The aim is to find the share of Se replaced by S at which the mean nearest-neighbour distance of Bi2TeSe2 (R-3m) reaches 2.953 Å, within 0.003 Å. Calculations with rVV10 in the unnamed plane-wave code are used. Results can be obtained for 0, 25, 50, 75 and 100 %, but not for intermediate or other settings.

At 0 %, the first run yields 3.003 Å.
With the value of the first run too high at the extreme setting, the search can proceed in one direction only. It continues with 50 %, giving 2.946 Å.
Since the target falls between the runs at 0 % and 50 %, the next run is at 25 %, giving 2.954 Å.
The result meets the target of 2.953 Å within tolerance, so the search stops here, after three runs.